Adjustment of the strain along [0001] under uniaxial stress to reach a chosen birefringence for SiC (R3m)

At what strain along [0001] under uniaxial stress does the birefringence of SiC (R3m) reach 0.0214, to within 0.0030? This is answered with a series of r2SCAN+D3(BJ) calculations in the unnamed code. The geometries used here were obtained from an earlier relaxation with r2SCAN. No intermediate settings are available, as runs are limited to -2, -1, 0, +1 and +2 %.

A first calculation at +2 % returns 0.0780.

The first run used a setting at the end of the available range, and its result was too high. Only settings on one side therefore remain, and the next to try is +1 %, which gives 0.0613.

Drawing a straight line through the two most recent points suggests about −1.4 %. The closest setting that can be used is −1 %, yielding 0.0323.

A straight line through the last two runs reaches the target at about −1.8 %. The nearest available setting is −2 %, which gives 0.0199.

This lies within the tolerance, so the search ends.

All runs from this workflow are summarised in the following table, in order of execution.

```
strain (%)  birefringence, extraordinary less ordinary index
2                                                     0.0780
1                                                     0.0613
−1                                                    0.0323
−2                                                    0.0199
```